The target was a band gap of 0.97 eV, within 0.05 eV, among 10 crystals that contain gallium. Calculations used LDA in GPAW, one candidate at a time. The geometries came from an earlier relaxation with r2SCAN.

Each candidate's mean atomic mass was available in advance and is tabulated here.

```
candidate         mean atomic mass (u)
Ga3InSbP3 (Cm)                   67.33
LiGa2Cd (P2/m)                   64.70
AlGaInSb3 (P3m1)                 96.13
AlGaAg2Se4 (I-4)                 78.54
Al2GaAs2P (Imm2)                 50.75
GaCuS2 (I-42d)                   49.35
Ga6Sb4AsP (Cm)                   84.27
Ga2AsP (Pm)                      61.34
Al3Ga2InN6 (Pm)                  34.94
Ga3InAsP3 (Cm)                   61.48
```

Among crystals that contain gallium, a higher mean atomic mass had mostly gone with a smaller band gap in earlier results. The search used this as a guide, within crystals that contain gallium only.

The search began with AlGaInSb3, which gave 0.00 eV. Too low. A lower mean atomic mass was sought, and Ga3InSbP3, at 67.33 u, gave 0.28 eV. The result lay below the target. The next candidate, Al2GaAs2P, had a lower mean atomic mass (50.75 u) and gave 1.36 eV. A linear estimate from the last two results placed the target near a mean atomic mass of 56.74 u. The closest candidate left was Ga2AsP, at 61.34 u, which gave 0.94 eV. The search ended with Ga2AsP, which gave 0.94 eV and met the target.